# Search among crystals that contain germanium for a given Debye temperature

Calculations with SevenNet-0 in SevenNet, one candidate at a time, look for a Debye temperature of 157.06 K within 20.00 K among 14 crystals that contain germanium. The mean nearest-neighbour distance of the candidates, from earlier calculations:

```
candidate           mean nearest-neighbour distance (Å)
MnNi2Pd3Ge3 (Amm2)                                2.489
BaIn2AuGe (I4mm)                                  2.911
ZrHfGe2O8 (C2/m)                                  1.942
Ge6TeSe5 (Cm)                                     2.662
Ti2TaPd3SiGe2 (Pm)                                2.536
Ga2SiGeO7 (Cm)                                    1.724
NiGe (CsCl type)                                  2.555
Lu2SiGeO7 (Pm)                                    1.772
ZrHfGe2O8 (P2)                                    1.918
SiGe2SnO8 (Pmmm)                                  1.881
W2MoSi5Ge (Cm)                                    2.618
ZnGeAs2 (I-42d)                                   2.481
W2Si3Ge (Amm2)                                    2.634
Ge6SeS5 (P2/m)                                    2.596
```

Previous results for crystals that contain germanium mostly pair a larger mean nearest-neighbour distance with a lower Debye temperature, and candidates are chosen accordingly. MnNi2Pd3Ge3 first. Its Debye temperature comes out as 208.64 K. Above the target, so a larger mean nearest-neighbour distance is tried next. Ge6SeS5, at 2.596 Å, gives 255.02 K. The result for Ge6SeS5 runs against the rule of thumb, showing that more than mean nearest-neighbour distance matters. The search continues. Being too high, the value points to a larger mean nearest-neighbour distance. Accordingly, BaIn2AuGe (2.911 Å) is calculated next, giving 114.91 K. Since the result falls short, the next pick has a smaller mean nearest-neighbour distance: Ge6TeSe5 at 2.662 Å, yielding 166.12 K. Close enough to 157.06 K, so this is the crystal sought.